Strain along [0001] under uniaxial stress needed for a given band gap of GdGa3O6 (R3)

For GdGa3O6 (R3), the strain along [0001] under uniaxial stress is adjusted until the band gap comes to 2.63 eV, within 0.01 eV. The band gap is calculated with PBEsol in the unnamed code. Runs are available only at -2.4, -1.2, 0, +1.2 and +2.4 %.

The first run, at -2.4 %, gives 2.72 eV.
The starting setting was the most extreme one available. Its value exceeded the target. Settings on the far side do not exist, so the search moved the other way. With -1.2 %, the value is 2.70 eV.
The last two runs, joined by a straight line, point to about +3.0 %. The next run is at +2.4 %, the nearest setting. It gives 2.57 eV.
A linear estimate from the last two runs puts the target near +0.7 %. The closest setting is +1.2 %, which gives 2.63 eV.
The target of 2.63 eV is reached within the tolerance. The search ends here after four runs.